The target is a density of 7.27 g/cm³, with a tolerance of 0.20 g/cm³, and the candidates are 13 crystals that contain calcium. Their density is calculated one by one with r2SCAN in VASP 6.6.1. The table below lists the candidates together with their mean atomic mass, which is already known.

```
candidate          structure  mean atomic mass (u)
CaF2                  Pmc2_1                 26.02
CaCdPb                 P-62m                119.90
CaZnF4                P4/mmm                 30.24
CaTiO3                  Pnma                 27.19
Ca4H3F5                P-43m                 21.53
CaLaTiFeO6             F-43m                 37.87
CaGaPt                  Pnma                101.63
CaMg2S3O12            P6_3/m                 20.94
Ca2ScNbO6             P4/mmm                 31.40
NaCaF3      cubic perovskite                 24.01
CaMgF4                P4/mmm                 23.40
CaBr2                   Pnnm                 66.63
CaC2                    C2/m                 21.37
```

Earlier results for crystals that contain calcium indicate that a higher mean atomic mass mostly goes together with a higher density. The choice of candidates was based on this. The search begins with CaC2, for which the calculation gives 2.18 g/cm³. As this is below the target, the next candidate is CaCdPb, whose mean atomic mass of 119.90 u is higher. Its calculation yields 7.16 g/cm³. The search is complete with CaCdPb, which reaches 7.16 g/cm³ and so meets the target of 7.27 g/cm³ after two runs.